Finding the biaxial strain in the (001) plane that gives CrMo7N8 (Cm) a chosen density

At which biaxial strain in the (001) plane does CrMo7N8 (Cm) have a density of 8.81 g/cm³, within 0.01 g/cm³? Calculations with PBE in the unnamed code provide the answer. We cannot choose the setting freely, because runs are possible only at -1.5, -1, -0.5 and 0 %.

The first run, at -1.5 %, gives 8.93 g/cm³. Our current result is too high. We know from physics that stretching a crystal usually lowers its density. This points to -1 % as the next setting, and the calculation gives 8.87 g/cm³. From a straight line through the two latest points, the target should lie near -0.50 %. The closest setting available, -0.5 %, yields 8.81 g/cm³. This result is close enough to the target of 8.81 g/cm³, and the search stops after three runs.